### Screening crystals of three elements to match a target effective hole mass

Which of 12 crystals of three elements had an effective hole mass of 0.76 mₑ, within 0.08 mₑ? To find out, we calculated the effective hole mass of one candidate at a time, using LAK in VASP 6.6.1. All structures had been relaxed with r2SCAN+D3(BJ) before we ran the calculations described here. Earlier calculations had given us the band gap for each candidate. The table below lists them.

\begin{tabular}{lr}
\hline
candidate & band gap (eV) \\
\hline
Hf2TiS6 (C2/m) & 0.897 \\
Sb2Te2Se (P-1) & 0.332 \\
CaPbF4 (P4/nmm) & 4.540 \\
Sn3Se4S2 (P3m1) & 1.212 \\
ZnSn3O4 (Pmm2) & 0.569 \\
W2TeSe3 (C2/m) & 1.050 \\
SrPbF4 (P4/nmm) & 4.617 \\
Sn2Se3S (P2\_1/m) & 1.266 \\
ZrSn3Se8 (P-3m1) & 0.679 \\
ScAlCl6 (R3) & 4.426 \\
GaInSe2 (R3m) & 1.251 \\
ZrHf4Se10 (C2/m) & 0.894 \\
\hline
\end{tabular}

Our choice was guided by earlier results for crystals of three elements. In those, a larger band gap had mostly come with a larger effective hole mass.

1. The search started with ZnSn3O4. The calculation gave 0.51 mₑ.
2. The last value was too low, so we looked for a larger band gap. With 1.050 eV, W2TeSe3 fit, and it gave 0.91 mₑ.
3. Using a linear estimate from the last two results, we expected the target at a band gap of about 0.870 eV. Among the remaining candidates, ZrHf4Se10 was nearest, at 0.894 eV. It gave 0.56 mₑ.
4. The result was below the target. We therefore picked Hf2TiS6, with a larger band gap of 0.897 eV, and got 0.72 mₑ.

That was close enough, and we had found the crystal we were after.